**Density of CsMgCl3 (P6_3/mmc) as a function of biaxial strain in the (0001) plane**

The biaxial strain in the (0001) plane is varied until the density of CsMgCl3 (P6_3/mmc) equals 3.252 g/cm³ to within 0.010 g/cm³. Each run is a calculation with revTPSS in VASP 6.6.1. Calculations are available only at the following settings: -4.5, -3, -1.5 and 0 %.

The first run, at 0 %, gives 2.988 g/cm³.

With the value too low, the relation that stretching a crystal usually lowers its density determines the side on which to continue. The run at −3 % returns 3.165 g/cm³.

Fitting a straight line to the two most recent runs gives an estimate of about −4.5 %. The nearest setting that can be used is −4.5 %, where the result is 3.257 g/cm³.

The deviation from 3.252 g/cm³ is within the tolerance. The search is therefore complete after three runs.